# Effect of biaxial strain in the (100) plane on the minimum direct gap of K4AgAuBi2 (C2/m), with a target value in view

Using HSE06@PBE in GPAW 26.7.0, I look for the biaxial strain in the (100) plane at which K4AgAuBi2 (C2/m) reaches a minimum direct gap of 1.64 eV, within 0.01 eV. The crystal structures were relaxed beforehand with r2SCAN. I can run calculations only at the following settings: -1, -0.5, 0, +0.5 and +1 %.

My first run is at 0 %. It gives 1.67 eV. This is too high. A single run does not tell me the direction, so I add a run at −1 % and get 1.72 eV. The linear estimate from the last two runs is about +0.60 %. I run the closest setting, +0.5 %, and get 1.64 eV. This meets the target within the tolerance, which ends the search after three runs.